### The shear modulus of crystals of space group Cc and how to select by it

We want to find, among 9 crystals of space group Cc, a crystal with a shear modulus of 59 GPa, allowing 1 GPa either way. The shear modulus is calculated one candidate after another with PET-OMAD-S in UPET.

We start from what earlier calculations have already established, namely the volume per atom of each candidate, given in the table that follows.

\begin{tabular}{lr}
\hline
candidate & volume per atom (Å³) \\
\hline
Ga2TeSeS & 26.645 \\
Pd4Ge2SnPb & 17.773 \\
NbVO5 & 11.178 \\
TiAl2WSn2 & 19.538 \\
Zn3CdHgTe5 & 30.404 \\
ZnWSe4 & 22.257 \\
SiSe2 & 26.790 \\
GaIn2AsP2 & 24.357 \\
ZnBeCdTe3 & 27.705 \\
\hline
\end{tabular}

Earlier results for crystals of space group Cc show that volume per atom and shear modulus mostly move in opposite directions, so that a larger volume per atom tends to go with a smaller value of shear modulus. We use this to guide the choice among the candidates.

1. The search opens with Zn3CdHgTe5, whose shear modulus is 18 GPa.
2. Since the result is too low, we choose Pd4Ge2SnPb, whose volume per atom of 17.773 Å³ is smaller. The calculation gives 37 GPa.
3. We are below the target and therefore move to a smaller volume per atom. For NbVO5, at 11.178 Å³, we find 59 GPa.

This is the crystal we were looking for, and it took three runs to find it.